### Finding the biaxial strain in the (001) plane that gives Rb2Se (antifluorite) a target volume per atom

Aim: find the biaxial strain in the (001) plane at which Rb2Se (antifluorite) has a volume per atom of 43.86 Å³, within 0.06 Å³, using revTPSS in VASP. Calculations can be done at -2.25, -1.5, -0.75 and 0 % and at no other settings.

A first run at 0 % yields 44.29 Å³.

The value so far is too high. Since stretching a crystal usually gives it more volume, the next run uses -1.5 %, which gives 43.43 Å³.

The linear estimate from the last two runs is about -0.75 %, so the next run is at -0.75 %, the nearest setting: 43.86 Å³.

That is close enough to the target of 43.86 Å³, and the search stops after three runs.